A target ionisation energy among films with (001) faces

Aim: among 12 films with (001) faces, find one with an ionisation energy of 7.627 eV, within 0.100 eV. Candidates are calculated one by one with HSE06 in VASP 6.6.1. Before these calculations, the crystal structures had been relaxed with r2SCAN.

From earlier calculations, the candidates have the following band gaps:

```
candidate     crystal structure              film  band gap (eV)
ScNbO4(001)                P2/c            10.1 Å          4.578
TiGeO4(001)              P2_1/c             9.8 Å          3.636
NaSb(001)                P2_1/c            16.4 Å          1.308
NaIO4(001)               I4_1/a             8.8 Å          4.165
SnSe(001)             rock salt             9.0 Å          0.638
SiSn(001)                  Pmma  18.3 Å, H-capped          0.699
CdO(001)              rock salt            14.1 Å          0.952
GaAs(001)                  Pa-3             6.9 Å          1.963
MgH2(001)                rutile            13.5 Å          4.416
In2AsP(001)               P2_13            11.1 Å          1.092
Pb3Se2S(001)               Immm            19.2 Å          0.779
ZrO2(001)              P4_2/mnm             8.1 Å          4.600
```

For films with (001) faces, earlier results suggest that the ionisation energy is mostly higher where the band gap is larger, so the choice follows the band gap.

1. First up is In2AsP(001), at 5.273 eV.
2. To go up, the next choice is TiGeO4(001), whose band gap of 3.636 eV is larger. It gives 7.912 eV.
3. The result is too high. Next comes GaAs(001), whose band gap is smaller (1.963 eV). It gives 5.651 eV.

Search closed without a match. The results so far and the search rule place the wanted crystal at a band gap between 1.963 eV and 3.636 eV, but none of the untried candidates falls in that range. The closest result was that of TiGeO4(001), at 7.912 eV.